## Screening crystals that contain chlorine by band gap

Find one of 11 crystals that contain chlorine whose band gap is 3.087 eV, within 0.200 eV. You compute the candidates one after another using PBEsol in GPAW 26.7.0.

The table below lists the formation energy of each candidate, taken from earlier calculations.

| candidate | structure | formation energy (eV/atom) |
|---|---|---|
| Sc2CuAgCl8 | P-4 | -1.5091 |
| YClO | P4/nmm | -3.2089 |
| Ca2Si2AsP2Cl3 | Cm | -0.8257 |
| CsCu2Cl3 | Cmcm | -1.0084 |
| Cs5RbCl6 | P-3m1 | -2.0214 |
| BaZnCl2F2 | R-3m | -2.0590 |
| Li2AuCl3 | Cmcm | -1.2374 |
| Hg2PCl | P3m1 | -0.1580 |
| CsZnCl3 | R-3m | -1.5649 |
| Ag4BrCl3 | P4/mmm | -0.2682 |
| Cs4IClF2 | P4/mbm | -2.1843 |

The choice follows a trend from earlier results for crystals that contain chlorine. Where the formation energy is higher, the band gap is mostly smaller. For Ca2Si2AsP2Cl3, the first candidate, you obtain 0.000 eV. The result lies below the target. You move to a lower formation energy and pick Cs4IClF2 (-2.1843 eV/atom), which yields 3.882 eV. The last two points suggest, on a straight line, a formation energy of roughly -1.9061 eV/atom. Among the remaining crystals Cs5RbCl6 is closest, at -2.0214 eV/atom. Its result is 4.906 eV. Contrary to the rule, Cs5RbCl6 moves away from the target. So the formation energy is only part of the picture, and the search goes on. Since the value exceeds the target, Li2AuCl3 comes next, with a higher formation energy of -1.2374 eV/atom. It gives 1.700 eV. A straight line through the two latest results reaches the target at a formation energy of about -1.5766 eV/atom. The best match left is CsZnCl3 (-1.5649 eV/atom), and it yields 3.016 eV. That matches the target of 3.087 eV, and the search ends after five runs.